### Screening films that contain gallium by ionisation energy

Of 12 films that contain gallium, we looked for one with an ionisation energy of 5.372 eV to within 0.060 eV, calculating the ionisation energy with PBE in VASP for one candidate at a time. Before these calculations, the crystal structures were relaxed with PBEsol. Earlier calculations had given the band gap for every candidate, as listed below.

| candidate | crystal structure | film | band gap (eV) |
|---|---|---|---|
| NbGaO4(010) | Cmmm | 13.4 Å | 1.924 |
| Al2GaInN4(100) | I-4 | 6.8 Å | 0.191 |
| GaAlAs2(11-20) | R3m | 10.1 Å | 0.754 |
| AgGaS2(110) | I-42d | 4.0 Å | 2.503 |
| GaInO3(100) | C2/m | 19.0 Å | 1.808 |
| LaGaO3(100) | Pnma | 5.5 Å | 2.812 |
| Li2AlGaO4(010) | C2/m | 7.1 Å | 2.670 |
| Al4GaSbAs4(11-20) | R3m | 8.2 Å | 0.882 |
| Ga3AlAs4(11-20) | P3m1 | 10.0 Å | 1.264 |
| GaInS3(11-20) | R3c | 12.7 Å | 1.466 |
| AlGaB2N4(11-20) | P3m1 | 7.2 Å | 2.173 |
| Ga2Se3(010) | Cc | 17.5 Å | 1.301 |

We relied on a trend seen earlier for films that contain gallium, where those with a larger band gap mostly also had a higher ionisation energy.

The ionisation energy of AgGaS2(110), the first candidate, was 6.293 eV. Since the result was too high, we chose GaInS3(11-20), with a smaller band gap of 1.466 eV. It gave 6.601 eV. GaInS3(11-20) did not follow the rule of thumb, and its result moved away from the target. The band gap was clearly not all that mattered, and we kept going. To bring the value down, we picked Al2GaInN4(100), with a smaller band gap of 0.191 eV, and obtained 4.719 eV. Following a straight line through the last two points to a band gap of about 0.633 eV, we chose GaAlAs2(11-20) (0.754 eV). The result was 5.119 eV. The linear estimate pointed to a band gap of about 1.110 eV. Among the remaining candidates, Ga3AlAs4(11-20) was nearest with 1.264 eV, and it gave 5.163 eV. The value fell short of the target, so we moved to a larger band gap and took Ga2Se3(010) (1.301 eV), which gave 5.335 eV. The target of 5.372 eV was met by Ga2Se3(010), which gave 5.335 eV.